# Tuning the lattice parameter c of ScGa2InO6 (P3m1) by pressure

Calculations with PBEsol in VASP 6.6.1 serve to establish the pressure at which ScGa2InO6 (P3m1) attains a lattice parameter c of 12.054 Å, within 0.008 Å. The available runs are restricted to the settings 0, 2, 4 and 6 GPa.

The search starts at 0 GPa, where the result is 12.156 Å.

It is known that pressure usually shortens the lattice parameters. With the present value too high, the appropriate next setting is 2 GPa, and it gives 12.102 Å.

Drawing a straight line through the two most recent results gives about 3.8 GPa for the target. The run at 4 GPa, the nearest available setting, gives 12.049 Å.

The run at 4 GPa gives 12.049 Å and thus meets the target of 12.054 Å, after three runs.